Using PBEsol in the unnamed code, we search for the pressure that gives LuCrO3 (Pnma) a maximum zone-centre phonon frequency without LO shift of 688.0 cm⁻¹, within 2.0 cm⁻¹. At settings other than 0, 3, 6 and 9 GPa, no runs could be done.

We start at 3 GPa, which gives 661.1 cm⁻¹. This is too low, and one run does not show which way to go, so a second run is made at 6 GPa. It gives 675.3 cm⁻¹.

A linear estimate based on the last two runs points to about 8.7 GPa. We therefore run at 9 GPa, the closest available setting, and obtain 688.8 cm⁻¹. This meets the target within the tolerance, which ended the search.